Finding the biaxial strain in the (111) plane at which Mn3Ge (Cu3Au type) reaches a target Fermi velocity

We want a Fermi velocity of 3.00 ×10⁵ m/s for Mn3Ge (Cu3Au type), within 0.01 ×10⁵ m/s. The setting to change is the biaxial strain in the (111) plane. All runs are r2SCAN calculations in VASP. Only a fixed set of settings can be used. These are -0.8, 0, +0.8 and +1.6 %.

We begin with 0 % and obtain 2.93 ×10⁵ m/s. The value is too low. We do not yet know the direction, so a second run is made at +0.8 %. The result is 3.00 ×10⁵ m/s. The value matches 3.00 ×10⁵ m/s within the tolerance, and no further run is needed.